### Target formation energy among crystals that contain sulfur

The formation energy was to come to −1.01 eV/atom, within 0.06 eV/atom, for one of 14 crystals that contain sulfur. The candidates were calculated singly with LDA in CP2K 2026.2. The candidates, with their mean atomic mass as already known:

```
candidate,structure,mean atomic mass (u)
In8Te3Se3S2,P3m1,100.15
Sn3SeS5,P3m1,66.16
LaBiS2O,P4/nmm,85.60
Zn4CdS5,I-4m2,53.42
Sb4TeSe3S2,Pm,91.57
Mg8S3O5,C2,23.16
AlGa2Tl3Se3S3,Cm,92.72
Ga2In6Te6SeS,P1,106.56
Mg4Te2SeS,Aem2,57.93
TiMoS4,P-6m2,45.34
Ti2SeS3,Cm,45.15
Mg4Te2SeS,P-42m,57.93
Cu3AsS4,P-43m,49.23
MgIn2S4,spinel,54.60
```

Previous results for crystals that contain sulfur indicated that the formation energy mostly rose with the mean atomic mass, those with a higher mean atomic mass having a higher formation energy. The search followed this.

1. The calculation for Sb4TeSe3S2, taken first, gave −0.24 eV/atom.
2. Since the value exceeded the target, Mg4Te2SeS (Aem2), with its lower mean atomic mass of 57.93 u, was taken next, giving −1.04 eV/atom.

That result was within the tolerance, and the search among the crystals ended with this one.